Finding the biaxial strain in its plane that gives W3Se5S (single layer) a chosen band gap

Which biaxial strain in its plane gives W3Se5S (single layer) a band gap of 1.49 eV? A result within 0.01 eV counts as a hit. Runs are made with revPBE in GPAW. The runs are limited to 0, +0.5, +1 and +2 %.

The first setting tried is 0 %. It yields 1.55 eV. The first run sits at one end of the available settings. Its value is too high. Settings on one side remain to be tried. Next comes +1 %, with a result of 1.43 eV. Draw a straight line through the last two results. It meets the target near +0.50 %. The closest setting we can use is +0.5 %, which gives 1.49 eV. The result agrees with 1.49 eV within the tolerance. The search ends after three runs.